We look for the strain along [11-20] under uniaxial stress that brings the mean nearest-neighbour distance of SnC (P6_3mc) to 2.2172 Å, with a tolerance of 0.0002 Å. Each run uses optB88-vdW in CP2K. You can run the calculation only at -1.6, -0.8, 0, +0.8 and +1.6 %.

You start at 0 % and obtain 2.2164 Å. The current value is too low. From physics we know that stretching a crystal usually moves its atoms apart, so +1.6 % is the sensible next choice. It yields 2.2179 Å. A straight line through the two latest points meets the target at roughly +0.85 %. At +0.8 %, the nearest setting, the result is 2.2173 Å. This lies within the tolerance, so the search stops.